# Tuning the mean nearest-neighbour distance of AlGa2As2P (I-4m2) by biaxial strain in the (001) plane

We seek the biaxial strain in the (001) plane for which the mean nearest-neighbour distance of AlGa2As2P (I-4m2) equals 2.447 Å within 0.002 Å. The calculations are done with optB88-vdW using CP2K. Only the settings 0, +1, +2 and +3 % were available for the runs.

A first calculation at 0 % returns 2.443 Å. The value obtained so far is too low. Since stretching a crystal usually moves its atoms apart, the search moves to +2 %. This run gives 2.462 Å. The target lies between the results at 0 % and +2 %. The next run is at +1 %, between them. It gives 2.453 Å. The target of 2.447 Å is not reached within the tolerance by any available setting. It lies between the results of the neighbouring settings 0 % and +1 %. The nearer result is 2.443 Å, obtained with 0 %. A linear estimate places the target at about +0.4 %.

The table below lists all runs described above, in the order in which they were made.

<table>
<tr><th>strain (%)</th><th>mean nearest-neighbour distance (Å)</th></tr>
<tr><td>0</td><td>2.443</td></tr>
<tr><td>2</td><td>2.462</td></tr>
<tr><td>1</td><td>2.453</td></tr>
</table>